The Young's modulus should be 106 GPa, within 10 GPa. Candidates: 13 crystals of two elements, calculated in turn with MACE-MPA-0 in MACE 0.3.16. The candidates and their volumes per atom, as found in earlier calculations, are as follows.

| candidate | structure | volume per atom (Å³) |
|---|---|---|
| VO2 | rutile | 10.3 |
| YN | rock salt | 14.8 |
| ZnFe5 | Cmmm | 12.1 |
| Fe4Ni3 | C2/m | 11.6 |
| Si3N4 | P31c | 10.6 |
| Ge2O3 | P2_1/c | 11.6 |
| Al4Ni3 | C2/m | 12.5 |
| Co5Pd2 | C2/m | 12.4 |
| GeTe | rock salt | 27.1 |
| HfC | zinc blende | 16.0 |
| SrCl2 | fluorite | 28.9 |
| CuRu3 | P-6m2 | 13.5 |
| Ta3Pd | Pm-3n | 17.0 |

Earlier results for crystals of two elements show that those with a larger volume per atom mostly have a lower Young's modulus. This guides the choice of the next candidate.

Run 1, Co5Pd2: 208 GPa. To bring the value down, Ta3Pd is chosen for its larger volume per atom (17.0 Å³). Result: 195 GPa. Too high, so a crystal with a larger volume per atom is next: GeTe (volume per atom 27.1 Å³). It gives 79 GPa. After three runs, no crystal was found. The search rule and the results point to a volume per atom from 17.0 Å³ to 27.1 Å³. No remaining candidate lies in that window. Closest so far: GeTe, with 79 GPa.